## Matching a target formation energy within a set of crystals that contain bismuth

Calculations with MACE-MPA-0 in MACE 0.3.16, performed for one candidate at a time, were used to find which of 14 crystals that contain bismuth has a formation energy of -1.53 eV/atom, within 0.10 eV/atom. Values of the volume per atom from earlier calculations are available for all candidates and are collected in the table below.

\begin{tabular}{lr}
\hline
candidate & volume per atom (Å³) \\
\hline
RuBiO3 (R3c) & 12.78 \\
AlBiS3 (R3c) & 21.85 \\
KGe2BiO6 (I-42m) & 11.46 \\
Ba2BiSbO6 (C2/m) & 16.31 \\
HgSiBiN (P3m1) & 23.42 \\
La3TiBi2O9 (Cmmm) & 15.58 \\
MgGeBi2 (I-42d) & 35.30 \\
Bi5Sb3 (R3m) & 35.40 \\
BaLiBi (P-6m2) & 34.61 \\
ZrZn4Bi2As2 (P4/mmm) & 23.52 \\
SnBi2Te2S2 (I-4m2) & 30.56 \\
Rb3K3Bi2 (P-6m2) & 49.76 \\
Ba2TaBiO6 (P4/mmm) & 16.36 \\
Ba3LaBi2 (Immm) & 42.49 \\
\hline
\end{tabular}

Among crystals that contain bismuth, a larger volume per atom has mostly gone with a higher formation energy in earlier results. The search was guided by this relation.

The first candidate, SnBi2Te2S2, gives a formation energy of -0.15 eV/atom. Being too high, the value calls for a smaller volume per atom. For RuBiO3, with 12.78 Å³, the result is -1.10 eV/atom. Next, KGe2BiO6 was chosen for its smaller volume per atom of 11.46 Å³, since the previous value was too high. It yields -1.56 eV/atom. The search among crystals stopped here, with the sought crystal identified after three runs.